At which biaxial strain in the (0001) plane does TiNb3Al2C2 (P-3m1) attain a density of 5.887 g/cm³, within a tolerance of 0.010 g/cm³? Calculations with PBE in GPAW are used to answer this. Runs can be carried out at -2, -1, 0, +1 and +2 % only.

At 0 %, the starting point, the calculation returns 5.816 g/cm³. The present value is too low. As stretching a crystal usually lowers its density, the appropriate next setting is -2 %. The calculation at this setting gives 5.972 g/cm³. A linear estimate based on the last two results places the target near -0.9 %. The run is made at the closest available setting, -1 %, and yields 5.893 g/cm³. This result is within the tolerance, and the search ends after three runs.